# Search among crystals of the Cu3Au type for a crystal with a specified Debye temperature

From 10 crystals of the Cu3Au type, a crystal with a Debye temperature of 435.2 K, within 10.0 K, was sought. Each candidate was calculated individually with PET-MAD-S 1.6 in UPET. The search was guided by the known mean atomic mass of each candidate, given in the table below.

```
candidate  mean atomic mass (u)
Cu3Pd                        74
Pd3Sn                       109
LaSn3                       124
YPt3                        169
Cu3Rh                        73
CdPt3                       174
Ag3Pd                       108
Al3Rh                        46
CuIr3                       160
Au3Pd                       174
```

Earlier results for crystals of the Cu3Au type showed that those with a higher mean atomic mass mostly had a lower Debye temperature. This guided the choice of candidates. A first calculation for CdPt3 yielded a Debye temperature of 225.0 K. As the last result was too low, the search moved to a lower mean atomic mass and took Cu3Pd (74 u), giving 337.2 K. The result was too low, so a crystal with a lower mean atomic mass was chosen next: Al3Rh, with a mean atomic mass of 46 u. It gave 473.4 K. Since the value exceeded the target, the next candidate had a higher mean atomic mass. This was Cu3Rh (73 u), which gave 350.8 K. The search ended without a match. From the results obtained and the rule that guided the search, the mean atomic mass of the wanted crystal was expected to lie between 46 u and 73 u, but none of the untried candidates fell in that range. The closest result was that of Al3Rh, at 473.4 K.